For TiAl6Mo (P4/mmm), the goal is a volume per atom of 14.5 Å³ within 0.1 Å³, and the biaxial strain in the (001) plane that gives it is sought through LDA calculations in VASP 6.6.1. Runs are possible at -3.6, -2.4, -1.2 and 0 % only, so the answer has to be one of these settings.

Starting at −3.6 %, the calculation gives 13.9 Å³. With the value too low, the choice of the next setting follows from the fact that stretching a crystal usually gives it more volume. It is −1.2 %, with a result of 14.5 Å³. Here the target of 14.5 Å³ is met within the tolerance, after two runs in total.